# Finding the strain along [11-20] under uniaxial stress at which LuAl7Au3 (R-3c) reaches a wanted transverse strain

Using UPET 0.3.1 with PET-OMat-S, we search for the strain along [11-20] under uniaxial stress at which the transverse strain of LuAl7Au3 (R-3c) equals −0.24 %, allowing 0.03 %. Runs can be performed at -1, -0.5, +0.5 and +1 %, but not at any intermediate setting.

Our first run is at +0.5 % and gives −0.13 %.

Because a crystal that is stretched in one direction usually shrinks across it, a value that is too high points toward +1 %. That run gives −0.26 %.

This lies within the tolerance, which completes the search.

Interpolated between the runs, −0.24 % is reached at roughly +0.923 %.